At what biaxial strain in the (0001) plane does the minimum direct gap of Na3P (P6_3/mmc) reach 0.495 eV, to within 0.005 eV? We answer this with calculations using PBEsol in VASP 6.6.1. Only the settings -2, -1, 0, +1 and +2 % are open to calculation, and no values in between can be tried.

Our first calculation is made at 0 %. It gives 0.450 eV. This is too low, and a single run does not tell us which way to go. A second run at −2 % gives 0.496 eV. That is close enough to the target of 0.495 eV, so we stop.